Consider 11 crystals of four elements. Using PBEsol in GPAW, we calculate the volume per atom candidate by candidate until one reaches 20.803 Å³ within 0.500 Å³. Each candidate is listed below together with its mean atomic mass, which is known beforehand.

```
candidate,structure,mean atomic mass (u)
SrAl2GaAs,P3m1,57
SrZn2SbAs,P3m1,83
CuAgPdSn,Pm,99
YCuTeO,P3m1,74
SiGe2Sn2Pb3,Fmm2,129
CdCu2GeSe4,I-42m,79
Al3NiCuRu,Amm2,51
ScPb2SbS6,Fm-3m,77
CsK3Ag4O4,Imm2,62
HfTi2TaSi4,Pmmm,71
Sr2TiSnO6,P4/mmm,44
```

Earlier results for crystals of four elements show that those with a higher mean atomic mass mostly have a larger volume per atom, and we use this to guide the choice among the candidates.

We start with Sr2TiSnO6, for which the calculation gives 12.608 Å³.

The value lies below the target, so the next candidate should have a higher mean atomic mass. We take ScPb2SbS6, with 77 u, and obtain 23.272 Å³.

A linear estimate from the last two points places the target at a mean atomic mass of roughly 69 u. We therefore take HfTi2TaSi4 (71 u), the nearest of those left, and obtain 15.299 Å³.

Joining the last two results by a straight line, we expect the target near a mean atomic mass of 75 u. The closest remaining candidate is YCuTeO, at 74 u, which yields 20.453 Å³.

With this result the search ends, since the crystal matches the target of 20.803 Å³.